Among 11 crystals of four elements, we look for one with an effective electron mass of 0.19 mₑ, within 0.03 mₑ. The effective electron mass is calculated with HSE06 in VASP 6.6.1 for one candidate after another. We did not relax the structures with the same method: that step had already been done with r2SCAN.

Below is the minimum direct gap of each candidate, taken from earlier calculations.

| candidate | minimum direct gap (eV) |
|---|---|
| Al2CuAsSe2 (I-4m2) | 1.849 |
| TiSi2GeO8 (Pm) | 3.003 |
| Ga4SbAs2P (P-42m) | 0.921 |
| Sc2In2BN5 (R3m) | 2.470 |
| Ga4BSb2As3 (R3m) | 0.424 |
| Al6SbAs3P2 (P3m1) | 1.193 |
| Ag2BiSbO4 (C2) | 2.058 |
| CdCu2GeTe4 (I-4) | 0.553 |
| Hf2InPt2Sb (I-42d) | 1.199 |
| ZrSi2GeO8 (Pm) | 3.201 |
| Ba2ZrTiS6 (Fm-3m) | 0.744 |

For crystals of four elements, earlier results suggest that minimum direct gap and effective electron mass mostly rise together. A candidate with a larger minimum direct gap is therefore likely to have a larger effective electron mass, and we choose accordingly.

1. The first candidate is Sc2In2BN5, and its effective electron mass comes out as 0.36 mₑ.
2. Since we are above the target, we choose a crystal with a smaller minimum direct gap. Al2CuAsSe2, at 1.849 eV, gives 0.21 mₑ.

That is close enough to the target of 0.19 mₑ, so this crystal is our answer.